The question is which of 11 crystals of space group I-42d has a band gap of 0.7 eV, within 0.1 eV. Candidates were calculated one after another with PBEsol using VASP 6.6.1.

For each candidate, the volume per atom is known from previous calculations and is shown in the table below.

| candidate | volume per atom (Å³) |
|---|---|
| BeGeAs2 | 19.639 |
| InAgS2 | 23.848 |
| SiTe2 | 32.365 |
| CdSnBi2 | 37.487 |
| CdSnAs2 | 28.024 |
| ScAlN2 | 12.263 |
| HfSi2N4 | 10.291 |
| CdSnSb2 | 34.278 |
| Ga2SiS | 21.297 |
| InAuTe2 | 32.608 |
| AlAgS2 | 20.674 |

In the search, use was made of the tendency, seen in earlier results for crystals of space group I-42d, of a larger volume per atom to go mostly with a smaller band gap.

For HfSi2N4, the first candidate, the calculation gave 3.1 eV.

The target having been exceeded, SiTe2 was chosen for its larger volume per atom of 32.365 Å³. Its calculation gave 0.7 eV.

This crystal is thus the one that was looked for, and no further candidates were calculated.